## ZrTe (WC type): density against share of Te replaced by S

Runs in the unnamed plane-wave code with PBE are used to find the share of Te replaced by S at which the density of ZrTe (WC type) comes to 6.4 g/cm³, to within 0.1 g/cm³. Runs are possible only at 0, 33.3, 66.7 and 100 %.

The search begins at 0 %, which gives 7.5 g/cm³.

66.7 % comes next and gives 6.4 g/cm³. The opening run, made at the end of the range, came out too high, which left only one direction to search. That meets the target of 6.4 g/cm³ within the tolerance, so no further runs are needed.